Which of 9 crystals that contain scandium has a maximum zone-centre phonon frequency without LO shift of 239.27 cm⁻¹, within 20.00 cm⁻¹? The maximum zone-centre phonon frequency without LO shift is calculated with MACE-MPA-0 in MACE, one candidate at a time. The table below lists the candidates together with their bulk modulus, as obtained in earlier calculations.

```
candidate	structure	bulk modulus (GPa)
Sc3AlIn3N7	Cm	181
Sc2GaN3	P-3m1	203
LiScPb2O6	P-31m	123
Sr2ScRuO6	Fm-3m	150
ScGa3	Cu3Au type	84
MgSc	CsCl type	50
Sc4GeO8	C2/m	116
ScHfTaO6	P4_2nm	201
Ca2ScRuO6	C2/m	150
```

Among crystals that contain scandium, those with a higher bulk modulus have mostly been found to have a higher maximum zone-centre phonon frequency without LO shift as well. The choice is guided accordingly. The first crystal calculated is Ca2ScRuO6, with a maximum zone-centre phonon frequency without LO shift of 724.95 cm⁻¹. Since the result is too high, a lower bulk modulus is required. The candidate MgSc (50 GPa) gives 253.35 cm⁻¹. This crystal is accordingly taken as the one that was looked for, and no further crystals are examined.